Selecting a crystal from the crystals that contain barium by its formation energy

We sought which of 11 crystals that contain barium has a formation energy of -0.434 eV/atom, within 0.100 eV/atom, calculating the formation energy one candidate at a time with PBE in VASP.

For each candidate, the table below gives the volume per atom obtained in earlier calculations.

```json
[
  {"candidate": "BaTiAl2O6 (P4/mmm)", "volume per atom (Å³)": 10.55},
  {"candidate": "BaLaTiAlO6 (F-43m)", "volume per atom (Å³)": 12.05},
  {"candidate": "BaSrCuWO6 (I-4)", "volume per atom (Å³)": 13.43},
  {"candidate": "BaSrNb2O6 (P4/mmm)", "volume per atom (Å³)": 13.74},
  {"candidate": "BaNiP (P2_13)", "volume per atom (Å³)": 21.42},
  {"candidate": "Ba2Cr2CuP4 (Ibam)", "volume per atom (Å³)": 21.75},
  {"candidate": "BaFeHgAs2 (I-4m2)", "volume per atom (Å³)": 24.37},
  {"candidate": "Ba2TaSbO6 (Fm-3m)", "volume per atom (Å³)": 15.77},
  {"candidate": "Ba2CaCr10Cd (Immm)", "volume per atom (Å³)": 21.36},
  {"candidate": "BaFeAuAs2 (I-4m2)", "volume per atom (Å³)": 23.09},
  {"candidate": "BaFe2As4 (Fddd)", "volume per atom (Å³)": 21.58}
]
```

Since earlier results for crystals that contain barium show that a larger volume per atom mostly goes with a higher formation energy, the candidates are chosen with this in mind.

Calculated first, BaFeHgAs2 has a formation energy of -0.288 eV/atom. Being too high, this led us to a candidate with a smaller volume per atom, namely BaFeAuAs2 (23.09 Å³), for which the calculation gives -0.481 eV/atom. Since this lies within the tolerance, this crystal is the one that was looked for, and two runs were needed in all.